We look for the crystal among 14 crystals of space group P4/mmm that contain tungsten whose Young's modulus is 92 GPa, within 20 GPa, and calculate the Young's modulus of one candidate at a time with r2SCAN in the unnamed code.

Earlier calculations give the mean nearest-neighbour distance of each candidate, as the table below lists.

```
candidate  mean nearest-neighbour distance (Å)
Ta2CuW                                    2.74
Nb5WMo4                                   2.79
TaWSi2Ge2                                 2.64
AlIr2W                                    2.63
TiWC2                                     2.15
TiAl6W                                    2.69
Al6CuW                                    2.70
TiTaW2                                    2.77
TaAl5CuW                                  2.67
Nb3W                                      2.83
NbWSi4                                    2.63
AgIr2W                                    2.71
Ti2Al5W                                   2.75
TaWC2                                     2.21
```

The search draws on a trend among crystals of space group P4/mmm that contain tungsten: in earlier results, those with a larger mean nearest-neighbour distance mostly show a lower Young's modulus. The first candidate is TiWC2, and its Young's modulus is 570 GPa. To bring the result down, the next candidate is Nb5WMo4, whose mean nearest-neighbour distance of 2.79 Å is larger. It gives 212 GPa. The value lies above the target, and Nb3W, with a larger mean nearest-neighbour distance of 2.83 Å, comes next. The calculation yields 96 GPa. This crystal fits the target of 92 GPa, and the search concludes after three runs in total.